I ask at which share of Mg replaced by Cd the static permittivity of MgZnS2 (P3m1) reaches 7.97, within 0.07, and answer it with PBEsol calculations in VASP. Only the settings 0, 33.3, 66.7 and 100 % are open to calculation.

The run at 66.7 % comes first and gives 8.84. This lies too high, but from one point I cannot tell which way the setting should move. A second run at 100 % gives 9.41. The last step went the wrong way, so I turn to 33.3 %, on the other side. It gives 8.38. A linear estimate from the last two runs puts the target near 7 %. I run at 0 %, the closest available setting, and get 8.00. The result falls inside the tolerance, and I stop the search at this point.